### Tuning the effective hole mass of MgZnCd2Te4 (I-4) by share of Te replaced by S

The effective hole mass of MgZnCd2Te4 (I-4) is to reach 0.240 mₑ, within 0.008 mₑ, by a suitable choice of share of Te replaced by S. Calculations with PBEsol in VASP find it. Only the settings 25, 50, 75 and 100 % can be used for runs.

Run 1, at 75 %, gives 0.322 mₑ. This is too high, and one run cannot show which way to go, so a second run is made at 100 %. It gives 0.401 mₑ.

The last two runs, joined by a straight line, meet the target at about 49 %. At 50 %, the nearest setting, the result is 0.279 mₑ. A straight line through the last two runs reaches the target at about 34 %. The nearest available setting is 25 %, which gives 0.240 mₑ. Close enough to 0.240 mₑ, within the tolerance. Done.